Which of 13 crystals of four elements has a maximum zone-centre phonon frequency without LO shift of 184.40 cm⁻¹, within 30.00 cm⁻¹? The maximum zone-centre phonon frequency without LO shift is calculated for one candidate at a time with PBEsol in VASP 6.6.1.

The mean atomic mass of each candidate is already known and is listed below.

| candidate | mean atomic mass (u) |
|---|---|
| Hg4TeSeS2 (Cm) | 134.13 |
| CuTeCN (P6_3mc) | 54.29 |
| K2HgSnTe4 (I-42m) | 113.49 |
| Al4InAs3P2 (R3m) | 50.95 |
| MgScTe2I (I-4m2) | 90.27 |
| YSc2In2N5 (R-3m) | 47.85 |
| Zr2SiGeO8 (I-4) | 34.26 |
| RbLiTa2O6 (P4/mmm) | 55.03 |
| LiAgB2Te4 (I-4) | 80.85 |
| RbTlPtI6 (F-43m) | 138.48 |
| Y3Al2InN6 (P31m) | 43.30 |
| Sr2ScNbO6 (Fm-3m) | 40.91 |
| ZrTiPb2O6 (Imm2) | 64.95 |

Earlier results for crystals of four elements show a tendency for the maximum zone-centre phonon frequency without LO shift to be lower when the mean atomic mass is higher. This is used to guide the selection.

We start with Al4InAs3P2, which gives 431.90 cm⁻¹.

Because this is too high, the search moves to ZrTiPb2O6, a crystal with a higher mean atomic mass of 64.95 u. Its result is 797.59 cm⁻¹.

The result for ZrTiPb2O6 moved away from the target, against the rule of thumb, so the mean atomic mass is not all that counts. The search continues. With the result above the target, we continue with K2HgSnTe4, whose mean atomic mass is higher at 113.49 u. It gives 182.22 cm⁻¹.

With this result, the crystal sought has been found, after three runs in total.